The aim is to find, among 16 crystals of space group Pm, a crystal whose estimated Vickers hardness is 6.4 GPa to within 0.1 GPa. Candidates are calculated one after another using MACE-MPA-0+D3(BJ) in MACE.

Previous calculations give the following bulk moduli for the candidates.

\begin{tabular}{lr}
\hline
candidate & bulk modulus (GPa) \\
\hline
Al4GaIn5P10 & 83.3 \\
Al3SbAs2 & 76.7 \\
AlGaIn2Sb3As & 52.0 \\
Al2GaBSb4 & 67.8 \\
Si3Ge2SnN8 & 159.2 \\
Al2Ga5InSb2P6 & 71.8 \\
Al2Ga2Sb3P & 62.6 \\
Ga3SbAs2 & 61.7 \\
Al2GaIn5Sb2P6 & 66.8 \\
GaIn3AsP3 & 69.9 \\
Al2Ga6P7N & 90.2 \\
AlGa2InSbP3 & 71.9 \\
In3SbAs2 & 50.5 \\
Al2Ga2InP5 & 87.2 \\
SiGe2Sn3N8 & 155.6 \\
Ga4Sb2AsP & 66.7 \\
\hline
\end{tabular}

For crystals of space group Pm, previous results indicate that the estimated Vickers hardness is mostly higher where the bulk modulus is higher. The choice of candidates is guided accordingly.

The first candidate is Ga4Sb2AsP, with an estimated Vickers hardness of 5.1 GPa.

The value lies below the target. Moving to a higher bulk modulus, the next choice is Al2Ga2InP5 (bulk modulus: 87.2 GPa), with the result 6.0 GPa.

From the last two results, a straight line indicates a bulk modulus of roughly 96.3 GPa. Al2Ga6P7N, whose bulk modulus of 90.2 GPa is nearest among those left, gives 6.3 GPa.

This candidate satisfies the target within the tolerance, which completes the search after three runs.